# Search over thickness of a film with (001) faces for a chosen work function in NbC (rock salt)

At which thickness of a film with (001) faces does the work function of NbC (rock salt) come to 3.33 eV, within 0.02 eV? Calculations with PBE in GPAW 26.7.0 are used to answer this. Calculations are available only at the following settings: 4.5, 9, 13.4 and 17.9 Å.

The first setting tried is 9 Å, and the value there is 3.55 eV. That exceeds the target, but one point alone does not indicate which way to go. A second run at 4.5 Å gives 3.32 eV. The result agrees with the target of 3.33 eV within the tolerance, so the search stops here.